Among 13 crystals that contain lead, we seek one whose elastic constant C33 is 67.3 GPa, within 6.0 GPa. Calculations with MACE-MPA-0 in MACE check the candidates one at a time.

The formation energy of every candidate is already known from earlier calculations. Here they are.

```
candidate,formation energy (eV/atom)
BaZr2PbO6 (P4/mmm),-2.96
Pb4Te2SeS (P4/mmm),-0.44
LiInPb2O6 (P-31m),-1.26
SiSn2Pb7 (R3m),0.29
La2SnPbO6 (R-3),-2.53
TaPb2BiO6 (R-3),-1.90
MnCu2PbS4 (I-42m),-0.36
ZnPdRuPb (P4mm),0.03
BaAl2PbO6 (P4/mmm),-2.31
PbSbPO6 (P312),-1.73
Ge7Pb (P3m1),0.10
Sr2RuPbO6 (P4/mmm),-1.79
SnPb4Se2S3 (I4/mmm),-0.52
```

The choice follows a trend seen in earlier results for crystals that contain lead. In these crystals, the elastic constant C33 mostly falls as the formation energy rises. A higher formation energy usually means a lower elastic constant C33. LiInPb2O6 comes first. It gives 171.9 GPa. The result is above the target. We turn to a crystal with a higher formation energy: SiSn2Pb7, at 0.29 eV/atom. Its result is 42.4 GPa. Fitting a straight line to the last two results gives a formation energy of about −0.01 eV/atom. So ZnPdRuPb is next, at 0.03 eV/atom. Its result is 120.2 GPa. A linear estimate puts the ideal formation energy at about 0.21 eV/atom. Among those left, Ge7Pb is nearest with 0.10 eV/atom. It gives 113.8 GPa. The search has not found the crystal it was after. Its formation energy should be between 0.10 eV/atom and 0.29 eV/atom, judging by the results so far and by the rule that steered the search. None of the candidates not yet tried lies there. The nearest result was for SiSn2Pb7, at 42.4 GPa.